## Crystals that contain sulfur screened by band gap

Target: a band gap of 1.550 eV ± 0.050 eV. Candidates: 8 crystals that contain sulfur. Method: r2SCANh, the unnamed code, one candidate per run. Geometries were taken from a prior relaxation with rVV10. For each candidate the mean atomic mass is known in advance. The table gives these values.

\begin{tabular}{lr}
\hline
candidate & mean atomic mass (u) \\
\hline
WS2 (P6\_3/mmc) & 82.7 \\
VFeP2S6 (C2) & 36.1 \\
ZrSeS (Cm) & 67.4 \\
GeBi2Te2S2 (R3m) & 115.7 \\
Pb2SO (P-4m2) & 115.6 \\
VMnP2S6 (C2) & 36.0 \\
GeSb2Te2S2 (R3m) & 90.8 \\
HgSnS2 (Pm) & 95.9 \\
\hline
\end{tabular}

Earlier work on crystals that contain sulfur shows that a higher mean atomic mass is mostly found together with a smaller band gap, and this is used to direct the search.

The search starts with VMnP2S6, which gives 2.329 eV.

This is too high, so a crystal with a higher mean atomic mass is taken next: WS2, with 82.7 u. It gives 1.550 eV.

This crystal is therefore the one sought, and no further candidates are examined.